Searching crystals of three elements for a wanted density of states near the Fermi level

We search 10 crystals of three elements for a density of states near the Fermi level of 0.181 states/eV per atom, within 0.020 states/eV per atom, and calculate the density of states near the Fermi level for one candidate at a time with PBEsol in GPAW. The table below lists the volume per atom for each candidate, taken from earlier calculations.

| candidate | structure | volume per atom (Å³) |
|---|---|---|
| AlCo2Mo | P4/mmm | 11.905 |
| ScZn3B | Pm-3m | 14.255 |
| ScCdAg2 | Heusler | 18.282 |
| La2CuS4 | I4/mmm | 21.066 |
| MgAl2Cu | Cmcm | 16.240 |
| Ge2SnAs | Pmm2 | 20.827 |
| NbWMo2 | P2/m | 15.864 |
| TaSn2B | P3m1 | 20.264 |
| GePb4C3 | P-4m2 | 21.302 |
| FeCoPt2 | Pmmm | 13.271 |

To choose the next candidate, I rely on earlier results for crystals of three elements: those with a larger volume per atom mostly have a lower density of states near the Fermi level.

1. We start with TaSn2B, whose density of states near the Fermi level comes out at 0.249 states/eV per atom.
2. Because the result is too high, we move to a larger volume per atom and choose La2CuS4 (21.066 Å³). Its result is 0.192 states/eV per atom.

This matches 0.181 states/eV per atom within the tolerance, so the search ends here after two runs.